Setting the in-plane stress of K2Te (antifluorite) through adjustment of the biaxial strain in the (110) plane

The question addressed here is which biaxial strain in the (110) plane gives K2Te (antifluorite) an in-plane stress of 0.119 GPa, to within 0.020 GPa. Runs are carried out with PBE in GPAW 26.7.0. Runs may be carried out at -1, -0.5, +0.5 and +1 %, and at no other settings.

The first run, at −0.5 %, gives −0.123 GPa. The value so far is too low. Since more stretching needs more tensile stress, the next setting lies on the side this indicates, and +1 % gives 0.237 GPa.

A straight line through the last two runs reaches the target at about +0.51 %. The nearest available setting is +0.5 %, which gives 0.120 GPa. That lies within tolerance of the target of 0.119 GPa, and the search stops after three runs.